Problem: at which thickness of a film with (110) faces does the band gap of Si2N2O (Cmc2_1) reach 3.4 eV, within 0.1 eV? Calculations with PBE+D3(BJ) in CP2K answer this. All structures come from an earlier relaxation with r2SCAN, a different method. Results can be obtained for 4.7, 9.4, 14.2 and 18.9 Å, and for no other settings.

The first run, at 14.2 Å, gives 3.7 eV. The result lies above the target. To find the direction, a second run is made at 18.9 Å: 3.8 eV. The value moved away from the target. Going the other way, to 9.4 Å, gives 3.6 eV. Further in the same direction, at 4.7 Å, the result is 3.4 eV. The search therefore ends here, after four runs, with a result close enough to 3.4 eV.